The question was at which pressure the lattice parameter a of GaCuO2 (Cmc2_1) reaches 3.094 Å, within 0.005 Å. I answered it with PBEsol calculations in Quantum ESPRESSO. Only 0, 2.5, 5, 7.5 and 10 GPa are available as settings for these runs.

The run at 0 GPa came first, with 3.172 Å. With the current value too high, and given that pressure usually shortens the lattice parameters, the sensible next step was 5 GPa. It produced 3.120 Å.

Drawing a straight line through the last two results puts the target near 7.5 GPa, so I went to the closest setting, 7.5 GPa, and got 3.095 Å. Since that falls inside the tolerance, no further runs were needed. In total it took three runs.